**Finding the biaxial strain in the (001) plane that gives Ti7NiSi8 (Pm) a desired mean nearest-neighbour distance**

At which biaxial strain in the (001) plane does the mean nearest-neighbour distance of Ti7NiSi8 (Pm) come to 2.430 Å, within a tolerance of 0.001 Å? To answer this, a series of PBEsol calculations was run in VASP 6.6.1. Calculations are available only at -2.25, -1.5, -0.75 and 0 %, so the answer can be given only in terms of these settings.

A first calculation at 0 % gives a value of 2.443 Å. It is established that stretching a crystal usually moves its atoms apart. As the value found up to this point is too high, the search continued at -1.5 %, where the calculation gave 2.430 Å. Since this agrees with the target of 2.430 Å within the tolerance, no further runs are needed.